SiO2 (P3_121): the biaxial strain in the (0001) plane that gives a band gap of 5.710 eV within 0.006 eV is sought. Each run uses PBE in VASP 6.6.1. Runs are possible only at -0.75, 0, +0.75 and +1.5 %.

At 0 % the result is 5.671 eV. The value is below target. To find the direction, a second run at +0.75 % gives 5.633 eV.

Drawing a line through the last two results gives about -0.77 %. At -0.75 % the result is 5.707 eV. The target is met within tolerance after three runs. No further runs.